I went looking among 9 crystals of space group P4/mmm for one with a maximum zone-centre phonon frequency without LO shift of 584.9 cm⁻¹ (tolerance 20.0 cm⁻¹), running SIESTA 5.4.2 with PBEsol on one candidate after another. For each candidate, the bulk modulus is known from calculations done before:

| candidate | bulk modulus (GPa) |
|---|---|
| Zr2CN | 254.05 |
| YScN2 | 182.03 |
| ZrTiN2 | 272.90 |
| Ge2TeSe | 51.42 |
| BaNa2IN | 31.15 |
| CuSnPF | 80.85 |
| CuGePF | 95.54 |
| HfTiN2 | 290.26 |
| Cd2SeS | 78.81 |

Among crystals of space group P4/mmm, a higher bulk modulus has mostly gone with a higher maximum zone-centre phonon frequency without LO shift in earlier results. I let that steer which candidate to try.

First up was Zr2CN, at 524.7 cm⁻¹.

That was too low. I tried HfTiN2 next, with a bulk modulus of 290.26 GPa, which is higher, and found 585.1 cm⁻¹.

That makes this the crystal I was after, matching 584.9 cm⁻¹ closely enough.